We look for the biaxial strain in the (001) plane at which LaSF (P4/nmm) has a band gap of 1.275 eV, within 0.005 eV. The runs use PBEsol in Quantum ESPRESSO. We can only run the calculations at -0.5, 0, +0.5 and +1 %.

A first calculation at 0 % returns 1.289 eV. Above target. With only one run the direction is unclear, so we test +1 %, which gives 1.345 eV.

The value moved the wrong way, so we try -0.5 % on the other side. The result is 1.262 eV. The search ends without a match. The target of 1.275 eV falls between the results for -0.5 % and 0 %, but both miss the tolerance. -0.5 % comes closest, at 1.262 eV. Linear interpolation gives about -0.26 % for the target.